I am looking for a crystal among 8 sheets that contain iodine whose minimum direct gap is 1.726 eV, within 0.070 eV. Each candidate is calculated in turn with PBE+D3(BJ) in GPAW 26.7.0.

The mean nearest-neighbour distance of each candidate is known from earlier calculations and is listed below.

```
candidate,form,mean nearest-neighbour distance (Å)
Bi2I5Br,single layer,3.02
MgI2,2 layers,2.92
BiSbI6,single layer,3.05
SbAsI6,2 layers,2.90
AuI,2 layers,2.66
MgIBr,3 layers,2.77
AlCuI4,single layer,2.76
CuAgI2,single layer,2.72
```

The choice is guided by earlier results for sheets that contain iodine. In these, crystals with a larger mean nearest-neighbour distance mostly also have a larger minimum direct gap. The first candidate is MgIBr, and its minimum direct gap comes out as 3.319 eV. Too high, so I pick AuI, whose mean nearest-neighbour distance is smaller at 2.66 Å. Its result is 1.755 eV. This is the crystal that was looked for, so the search ends here.